**Adjustment of the share of Si replaced by Ge to reach a chosen lattice parameter a for NiSi2 (fluorite)**

For NiSi2 (fluorite), we look for the share of Si replaced by Ge giving a lattice parameter a of 5.6093 Å, accepting results within 0.0100 Å. The calculations use r2SCAN in VASP 6.6.1. The workflow supports runs at the following settings only: 0, 37.5, 50, 75 and 100 %.

A first calculation at 50 % returns 5.5397 Å.

Too low. A single run cannot indicate the direction of change, so we try 100 % next, which gives 5.6819 Å.

Drawing a straight line through the two most recent points suggests about 74 %. The closest setting that can be used is 75 %, yielding 5.6082 Å.

With this value inside the tolerance, the workflow finishes.